**Biaxial strain in the (001) plane as a control parameter for the effective hole mass of SnSiO4 (Pmn2_1)**

The biaxial strain in the (001) plane at which the effective hole mass of SnSiO4 (Pmn2_1) equals 1.64 mₑ within 0.01 mₑ is sought. Calculations are carried out with PBE in Quantum ESPRESSO 7.5. Runs are restricted to the settings -1, -0.5, 0, +0.5 and +1 %.

The initial setting is −1 %, for which the calculation gives 1.57 mₑ. Because the first run was placed at the end of the available range and its value was too low, the search is restricted to the settings on one side. The next run uses −0.5 %, and 1.60 mₑ is obtained.

From a linear estimate based on the last two results, the target is expected near +0.17 %. The closest setting that can be used is 0 %, where 1.64 mₑ is obtained. This result is accepted as within the tolerance, and the search is concluded.